# Which of the crystals of three elements has the wanted effective electron mass

We look for a crystal with an effective electron mass of 0.55 mₑ, allowing 0.01 mₑ. There are 9 candidates, all crystals of three elements. The calculations use WC in Quantum ESPRESSO, one candidate at a time. Relaxation of the structures was done earlier, with PBE.

We already have the band gap of each candidate from earlier calculations. They are listed below.

| candidate | band gap (eV) |
|---|---|
| ZrHfS4 (P-4m2) | 0.712 |
| ZrGe3O8 (C222) | 2.205 |
| LaScO3 (P3m1) | 3.450 |
| Al4AsP3 (Amm2) | 1.215 |
| Na2SeO4 (Fddd) | 3.318 |
| CdPbTe2 (P3m1) | 0.425 |
| AlTlH4 (C2/c) | 1.044 |
| Al4As3P (Amm2) | 1.209 |
| LiGaS2 (I-42d) | 2.669 |

The rule for crystals of three elements is simple. A larger band gap mostly comes with a larger effective electron mass. So band gap guides the search. Start with ZrHfS4. The result is 0.50 mₑ. The result is below the target. We pick a crystal with a larger band gap. This is Al4As3P, at 1.209 eV. It gives 0.30 mₑ. The result for Al4As3P moved away from the target. This goes against the rule of thumb. So the band gap is not all that counts. The search goes on. As the value is too low, the search moved to a larger band gap, choosing ZrGe3O8 (2.205 eV). The calculation gave 0.38 mₑ. Below the target. The next candidate, Na2SeO4, has a larger band gap of 3.318 eV. It gives 0.55 mₑ. This crystal matches the target. The search ends.